The mean nearest-neighbour distance of Si (diamond) as a function of strain along [001] under uniaxial stress: locating a target value

The question is at which strain along [001] under uniaxial stress the mean nearest-neighbour distance of Si (diamond) reaches 2.3572 Å, within 0.0007 Å. We answer it with PBEsol calculations in VASP 6.6.1. No settings other than -2, -1, 0, +1 and +2 % can be used for a run.

The starting point is 0 %, with a result of 2.3535 Å. Known from physics: stretching a crystal usually moves its atoms apart. With the current value too low, the search moves to +2 % and obtains 2.3608 Å. The last two runs, joined by a straight line, point to roughly +1.0 %. At +1 %, the nearest setting available, the result is 2.3570 Å. That is close enough to the target, and no further run is needed.